The question is which of 8 vanadium-doped crystals that contain sulfur has a substitution energy of 0.517 eV, within 0.040 eV. The substitution energy is calculated with PET-OMat-S in UPET 0.3.1, one candidate at a time.

The candidates and their distance to the site's neighbours, as known from earlier calculations, are set out below.

| candidate | crystal structure | defect | mean distance to neighbours (Å) |
|---|---|---|---|
| Sn2Se3S | – | V-doped, sheet, cell of 36 atoms | 2.5539 |
| HfTiS4 | Cmmm | V-doped, cell of 24 atoms | 2.4035 |
| Cu2ZnSnS4 | I-4 | V-doped, cell of 32 atoms | 2.2664 |
| Cu2SiS3 | Cc | V-doped, cell of 36 atoms | 2.2729 |
| NbWS4 | – | V-doped, sheet, cell of 36 atoms | 2.3799 |
| Hg3Te2S | P3m1 | V-doped, cell of 24 atoms | 2.6481 |
| WS3 | ReO3 type | V-doped, cell of 32 atoms | 2.3120 |
| WS2 | – | V-doped, sheet, cell of 36 atoms | 2.3737 |

The choice was guided by earlier results for vanadium-doped crystals that contain sulfur, in which a larger distance to the site's neighbours usually accompanied a higher substitution energy.

The search begins with V-doped HfTiS4, which gives 2.350 eV.

Too high a value calls for a smaller distance to the site's neighbours, so V-doped Cu2ZnSnS4, with 2.2664 Å, follows and gives −0.763 eV.

A linear estimate from the two latest results places the target near a distance to the site's neighbours of 2.3228 Å. The nearest remaining crystal is V-doped WS3 (2.3120 Å), which yields −0.499 eV.

This is too low, so a crystal with a larger distance to the site's neighbours is taken next: V-doped NbWS4, with a distance to the site's neighbours of 2.3799 Å. It gives 0.508 eV.

V-doped NbWS4, at 0.508 eV, fulfils the requirement, completing the search after four runs.